To find at which biaxial strain in the (001) plane the mean nearest-neighbour distance of Zn5TeSe3S (Imm2) comes to 2.42 Å, within 0.01 Å, we ran calculations with PBEsol in VASP. Only the settings -1.5, 0, +1.5 and +3 % can be used for the calculations.

The search begins at 0 %. The result is 2.44 Å.

The value so far is too high. Since stretching a crystal usually moves its atoms apart, the next run moves to -1.5 %, which gives 2.42 Å. That is within the accepted range of the target, so the search finishes here.